Screening crystals of four elements by effective electron mass

Among 12 crystals of four elements, the search looks for an effective electron mass of 0.441 mₑ, within 0.060 mₑ. Each candidate receives its own calculation with PBE in GPAW 26.7.0. The calculations use crystal structures relaxed beforehand with another method, LDA.

The table below lists the minimum direct gap for each candidate, taken from earlier calculations.

```
candidate  structure  minimum direct gap (eV)
K5AuAsP       P6_3mc                    0.788
K2TaNbO6         R3m                    1.938
RbKSn2O3        R-3m                    0.909
Sc2TiZnO6         R3                    3.526
AlGaIn4N6       P3m1                    0.373
ScAl2GaN4       P3m1                    3.036
LaLuAl2O6        R32                    5.052
Na2TaNbO6     P4/mmm                    2.126
B3SbAsP         P3m1                    1.533
BaSrTi2O6     P4/mmm                    1.994
Cd2GeSnO6         R3                    1.618
YScGaN3         P3m1                    1.768
```

The search relies on a trend from earlier results for crystals of four elements: where the minimum direct gap is larger, the effective electron mass is mostly larger as well.

A calculation for B3SbAsP, the first candidate, gives an effective electron mass of 0.331 mₑ.

The result falls short of the target. The search moves to a larger minimum direct gap and takes YScGaN3 (1.768 eV), which gives 0.349 mₑ.

The value is too low, so BaSrTi2O6, with a larger minimum direct gap of 1.994 eV, comes next and gives 0.554 mₑ.

That is too high, so the next candidate has a smaller minimum direct gap: K2TaNbO6, with a minimum direct gap of 1.938 eV. It gives 0.418 mₑ.

The crystal therefore fits the target, which ends the search.